# The biaxial strain in the (11-20) plane at which Ti3GeO8 (P3m1) reaches a chosen volume per atom

I looked for the biaxial strain in the (11-20) plane at which Ti3GeO8 (P3m1) has a volume per atom of 22.4 Å³, allowing 0.1 Å³ either way, using rigid-ion Morse in LAMMPS 22 Jul 2025. Runs are possible only at the following settings: -1, 0, +1 and +2 %.

A first run at 0 % gave a value of 22.6 Å³. It is known that stretching a crystal usually gives it more volume. As the value was too high, the next run used -1 %, and the result was 22.4 Å³. The target is therefore reached at -1 %, where the value is 22.4 Å³. This required two runs.